### HfV (WC type): volume per atom controlled by pressure

The target is a volume per atom of 16.7 Å³ for HfV (WC type), to within 0.1 Å³. The setting varied is pressure, and each run uses PBEsol in GPAW. Calculations are available only at the following settings: 0, 5, 10 and 20 GPa.

Starting at 0 GPa yields 17.9 Å³. So far the result is too high, and pressure lowers the volume per atom. The search therefore moves to 10 GPa, which gives 16.6 Å³. At 10 GPa, with 16.6 Å³, the target of 16.7 Å³ is met. The search took two runs. By interpolation, the setting for exactly 16.7 Å³ is about 9.23 GPa.